Problem: which of 10 crystals that contain aluminium has an isotopically pure lattice thermal conductivity at 300 K of 48 W/(m K), within 2 W/(m K)? The isotopically pure lattice thermal conductivity at 300 K is calculated with PBEsol in the unnamed code, one candidate at a time.

For each candidate, earlier calculations provide the transverse speed of sound:

```json
[
  {"candidate": "AlGaIn4N6", "structure": "P3m1", "transverse speed of sound (km/s)": 3.1},
  {"candidate": "AlGaInAs3", "structure": "P3m1", "transverse speed of sound (km/s)": 2.7},
  {"candidate": "Al2GaInSb4", "structure": "P-4m2", "transverse speed of sound (km/s)": 2.3},
  {"candidate": "Mg2AlAgSe4", "structure": "I-42m", "transverse speed of sound (km/s)": 2.0},
  {"candidate": "AlGaIn4As6", "structure": "P3m1", "transverse speed of sound (km/s)": 2.3},
  {"candidate": "AlGa2AsP2", "structure": "Imm2", "transverse speed of sound (km/s)": 3.4},
  {"candidate": "AlAgHg2Te4", "structure": "I-42m", "transverse speed of sound (km/s)": 1.5},
  {"candidate": "Zn2AlCuS4", "structure": "I-42m", "transverse speed of sound (km/s)": 3.0},
  {"candidate": "Al7As6P", "structure": "R3m", "transverse speed of sound (km/s)": 3.4},
  {"candidate": "AlGa4P5", "structure": "I-4m2", "transverse speed of sound (km/s)": 3.7}
]
```

Earlier results for crystals that contain aluminium show that those with a higher transverse speed of sound mostly have a higher isotopically pure lattice thermal conductivity at 300 K. This guides the choice of the next candidate.

1. Starting with Al2GaInSb4, the result is 15 W/(m K).
2. Since the value is too low, the search moves to a higher transverse speed of sound. The choice is AlGa2AsP2 (3.4 km/s), which gives 36 W/(m K).
3. Too low. Next is AlGa4P5, chosen for its higher transverse speed of sound of 3.7 km/s, and it gives 49 W/(m K).

That matches the target of 48 W/(m K), and the search stops after three runs.